The question was which pressure brings the elastic constant C11 of Cs2O (R-3m) to 43 GPa, give or take 1 GPa. I answered it with PBEsol runs in VASP 6.6.1. We can only run it at 0, 1.5, 3 and 4.5 GPa.

At 0 GPa, the result was 23 GPa.

Since the first setting sits at the edge of the range and fell short, only one direction is open. I ran 3 GPa next. The result is 43 GPa.

This lies within the tolerance of the target. The search took two runs.